# On the biaxial strain in the (001) plane required for a prescribed in-plane stress of HfP2S6 (Fdd2)

This section determines the biaxial strain in the (001) plane at which the in-plane stress of HfP2S6 (Fdd2) equals 0.10 GPa to within 0.02 GPa, using r2SCAN calculations in VASP. Runs can be performed at -1, -0.5, +0.5 and +1 % and at no other settings.

At -0.5 %, the first calculation yields -0.11 GPa.

The current value is too low. It is known that more stretching needs more tensile stress. The search therefore moves to +0.5 %, which yields 0.10 GPa.

With this result inside the tolerance, the search ends.